Solution: tuning the lattice parameter a of LiCoO2 (R-3m) through the pressure

I search for the pressure at which the lattice parameter a of LiCoO2 (R-3m) comes to 2.7916 Å, accepting a deviation of 0.0010 Å. Each run is a PBEsol calculation in VASP 6.6.1. Only the following settings can be computed: 0, 1.5, 3 and 6 GPa.

The first run, at 0 GPa, gives 2.8152 Å. 1.5 GPa is the next setting I try, because the value is too high and pressure usually shortens the lattice parameters. It yields 2.8089 Å.

The straight line through the last two runs crosses the target at about 5.6 GPa. I therefore calculate at 6 GPa, the nearest setting, which yields 2.7913 Å. This satisfies the tolerance, so no further run is needed.